The search covers 9 crystals of four elements, and ends when a candidate with a longitudinal speed of sound of 1.7 km/s, within 0.2 km/s, is found. Each SevenNet-l3i5 calculation is done in SevenNet 0.13.0.

The table below gives the known mean atomic mass of every candidate.

```
candidate   structure  mean atomic mass (u)
Ba6GaBiO2      P4/mmm                   113
Lu6AlGaO12        R-3                    67
Al2Ga2PN3          Pm                    33
Al4GaSb3P2        R3m                    60
NbCu3Se3S         R3m                    69
LuYAl2O6       P2_1/c                    41
Cs2HfI3Br3        R3m                   118
Sr3LiTaO6        R-3c                    50
ScAl2GaO6         R32                    26
```

Earlier results for crystals of four elements show that those with a higher mean atomic mass mostly have a lower longitudinal speed of sound, which guides the choice of candidate.

Ba6GaBiO2 is tried first and gives 2.9 km/s. This is too high, so a crystal with a higher mean atomic mass is tried next: Cs2HfI3Br3, whose mean atomic mass is 118 u. It gives 1.6 km/s. The search is complete after two runs, as this is the crystal sought.